### Search over the strain along [110] under uniaxial stress for a target uniaxial stress of CeO2 (fluorite)

This search looked for the strain along [110] under uniaxial stress that gave CeO2 (fluorite) a uniaxial stress of 3.01 GPa, within 0.30 GPa. The uniaxial stress was calculated with PBE, using VASP 6.6.1. The only settings at which runs could be carried out were -2, -1, +1 and +2 %.

The first setting tried was +1 %, and the result was 1.50 GPa.

At this point the value was too low. From physics, more stretching needs more tensile stress. Following this, +2 % was run next and gave 2.89 GPa. Since this lay within the tolerance, no further runs were needed, and two runs had been made in total.